**Search among crystals of three elements for a crystal with a specified Young's modulus**

Among 14 crystals of three elements, the aim was to find one with a Young's modulus of 86.49 GPa within 10.00 GPa. The Young's modulus was calculated for one candidate at a time with PBE in VASP 6.6.1.

The table below gives the volume per atom for each candidate, as obtained in previous calculations.

| candidate | structure | volume per atom (Å³) |
|---|---|---|
| Ni2AuSn | Heusler | 14.918 |
| BaLiBi | P-62m | 34.373 |
| SrHgN | P4_2/mmc | 22.556 |
| LiIn2Pt | Heusler | 18.131 |
| Zn3Te2Se | P6_3mc | 27.552 |
| LiPbN | P4_2/mmc | 17.329 |
| YSc2N3 | P-3m1 | 12.582 |
| ZrTaSi2 | Pmmm | 16.947 |
| TaSi3C4 | P3m1 | 11.457 |
| TaNbN | P4/nmm | 13.247 |
| YSc2N3 | Immm | 12.635 |
| BaMg2P2 | P-3m1 | 25.402 |
| InH2F | P4/mmm | 15.655 |
| AlPO4 | I-4 | 16.127 |

Earlier results for crystals of three elements had shown a tendency for those with a larger volume per atom to have a lower Young's modulus, and the search made use of this.

A first calculation for Zn3Te2Se yielded a Young's modulus of 59.29 GPa. Since the value fell short of the target, the next candidate had a smaller volume per atom. This was SrHgN (22.556 Å³), which gave 53.87 GPa. Contrary to the expected trend, SrHgN gave a value further from the target, which showed that the volume per atom was not the sole factor. The search was continued. As the last result was too low, the search moved to a smaller volume per atom and took LiIn2Pt (18.131 Å³), giving 79.83 GPa. This value agreed with the target of 86.49 GPa within the tolerance, and the crystal was taken as the one sought.